Question: at which thickness of a film with (100) faces does the mean nearest-neighbour distance of LaNiSi (I4_1md) reach 2.476 Å, within 0.004 Å? We answer this with PBE calculations in the unnamed code. The list of possible settings is fixed: 4.2, 6.3, 8.4 and 10.5 Å. Runs at other settings are not possible.

At 8.4 Å, the first calculation gives 2.540 Å. This is too high. One run does not show which way to go, so we try 10.5 Å next. It gives 2.560 Å. The direction was wrong. The next run is at 4.2 Å, on the other side, and it gives 2.478 Å. This value is close enough to the target of 2.476 Å. The search took three runs.